**Search over pressure for a target maximum zone-centre phonon frequency without LO shift of Ba2TiSnO6 (Fm-3m)**

We search for the pressure that brings the maximum zone-centre phonon frequency without LO shift of Ba2TiSnO6 (Fm-3m) to 718 cm⁻¹ ± 3 cm⁻¹, using PET-OMat-S in UPET. No settings other than 0, 2, 4, 6 and 8 GPa can be run.

A first calculation at 0 GPa returns 710 cm⁻¹.

Too low a value from the first run, made at the outermost setting, leaves one side to search. Running 4 GPa next yields 740 cm⁻¹.

By a linear estimate, the target lies at about 1.1 GPa. The next run uses 2 GPa, the nearest available, and gives 725 cm⁻¹.

No available setting reaches the target of 718 cm⁻¹ within the tolerance. The target lies between the results at the neighbouring settings 0 GPa and 2 GPa, but neither is close enough. The closest is 2 GPa, with 725 cm⁻¹. A straight line between the two results reaches 718 cm⁻¹ at about 1.1 GPa.